## Films with (110) faces with a target electron affinity: a computational search

To identify which of 11 films with (110) faces has an electron affinity of 2.89 eV within 0.10 eV, we compute the electron affinity of individual candidates sequentially with r2SCAN+D4 in VASP. The geometries used here were obtained from an earlier relaxation with PBE.

The band gap of each candidate, known from earlier calculations, is listed below.

```json
[
  {"candidate": "CdSe(110)", "crystal structure": "zinc blende", "film": "11.0 Å", "band gap (eV)": 1.6},
  {"candidate": "CsAu(110)", "crystal structure": "CsCl type", "film": "15.5 Å", "band gap (eV)": 1.6},
  {"candidate": "CsI(110)", "crystal structure": "–", "film": "11 Å, Cs at the surface", "band gap (eV)": 4.1},
  {"candidate": "AlP(110)", "crystal structure": "–", "film": "8 Å, P at the surface", "band gap (eV)": 1.8},
  {"candidate": "Al2PN(110)", "crystal structure": "–", "film": "8 Å, N at the surface", "band gap (eV)": 1.0},
  {"candidate": "KI(110)", "crystal structure": "CsCl type", "film": "12.3 Å", "band gap (eV)": 3.8},
  {"candidate": "AlB2P3(110)", "crystal structure": "Cmc2_1", "film": "10.3 Å", "band gap (eV)": 1.3},
  {"candidate": "Al2AsP(110)", "crystal structure": "–", "film": "8 Å, As at the surface", "band gap (eV)": 1.5},
  {"candidate": "CdO(110)", "crystal structure": "zinc blende", "film": "5.5 Å", "band gap (eV)": 1.1},
  {"candidate": "Al2SbP(110)", "crystal structure": "–", "film": "8 Å, Sb at the surface", "band gap (eV)": 0.4},
  {"candidate": "CsTlI2(110)", "crystal structure": "–", "film": "11 Å, Tl at the surface", "band gap (eV)": 3.2}
]
```

Within films with (110) faces, a larger band gap has mostly been found together with a smaller electron affinity in previous results, and this observation informs which candidate is examined next. The search starts with KI(110), which gives 1.53 eV. With the result too low, AlP(110) is selected for its smaller band gap (1.8 eV). Its calculated value is 4.27 eV. From a straight line through the last two results, a band gap of about 2.8 eV is expected to meet the target. The remaining candidate nearest to this is CsTlI2(110), at 3.2 eV, giving 2.89 eV. This crystal is therefore the one sought, and the search ends after three runs.